The hunt for a set band gap among crystals that contain magnesium

There are 10 crystals that contain magnesium to choose from, and the target is a band gap of 3.748 eV, within 0.100 eV. Each candidate gets its own HSE06 calculation in VASP. Structural relaxation was done beforehand, with r2SCAN. The mean atomic mass of every candidate is already known and is listed below.

| candidate | structure | mean atomic mass (u) |
|---|---|---|
| MgTiO3 | C2/m | 24 |
| MgS | rock salt | 28 |
| Mg2Cd4Se3S3 | P3m1 | 69 |
| Mg2ZnCdSe2S2 | Cm | 56 |
| Mg5Zn2O7 | Immm | 26 |
| Mg2TeSe | P-4m2 | 64 |
| BaMg2As2 | P-3m1 | 67 |
| Mg2TeSe | P3m1 | 64 |
| CaMg2Bi2 | P-3m1 | 101 |
| ScAlMgO4 | R3m | 23 |

Guided by earlier results for crystals that contain magnesium, the search relies on the finding that those with a higher mean atomic mass mostly show a smaller band gap.

To begin, Mg2TeSe (P-4m2) is calculated. Its band gap is 2.814 eV. Below the target, then. Next in line is Mg2ZnCdSe2S2, chosen for its lower mean atomic mass of 56 u, and it gives 1.465 eV. The result for Mg2ZnCdSe2S2 moved away from the target, against the rule of thumb, so mean atomic mass is not all that counts. The search goes on. To bring the value up, a crystal with a lower mean atomic mass is chosen: ScAlMgO4, at 23 u. It gives 6.108 eV. Above the target, then. Next in line is MgS, chosen for its higher mean atomic mass of 28 u, and it gives 3.788 eV. That matches the target of 3.748 eV, so this crystal is the one sought.